How to pick, from crystals of three elements, a crystal with a given Debye temperature

Here we search among 11 crystals of three elements for a crystal with a Debye temperature of 378.4 K, give or take 9.0 K. Each candidate is calculated separately with MACE-MPA-0 in MACE.

Before calculating anything, we collect the known mean atomic mass of every candidate in a table.

```
candidate          mean atomic mass (u)
Pd2SiGe (Pmn2_1)                   78.4
Sc3GaN (Pm-3m)                     43.7
ScSbO3 (R3m)                       42.9
VCdN2 (R-3m)                       47.8
CoPtSi (Pm)                        94.0
ZrGaCo2 (Heusler)                  69.7
Al4As3P (Pc)                       45.5
Ti2AgPd (Pmm2)                     77.5
CoMoP2 (P-3m1)                     54.2
Pd6Si2Ge (P-6)                     85.3
Cu3AgRh2 (Pm)                      84.1
```

Earlier work on crystals of three elements shows a trend that helps here, since a higher mean atomic mass tends to come with a lower Debye temperature. Following this trend, we can pick the next candidate more sensibly. To get started, we calculate Sc3GaN and obtain 583.6 K. Since the result is too high, the next candidate should have a higher mean atomic mass. Cu3AgRh2, at 84.1 u, gives 325.9 K. From a linear estimate based on the last two results, the target lies at a mean atomic mass of about 75.9 u. Among those left, Ti2AgPd is nearest (77.5 u) and gives 232.0 K. The result for Ti2AgPd has moved away from the target, against our rule of thumb, which shows that the mean atomic mass is not all that matters. We continue the search from here. To bring the value up toward the target, we pick a crystal with a lower mean atomic mass, namely VCdN2 with 47.8 u. It yields 379.5 K. So this is the crystal we were looking for, with a result close enough to 378.4 K. The search took four runs.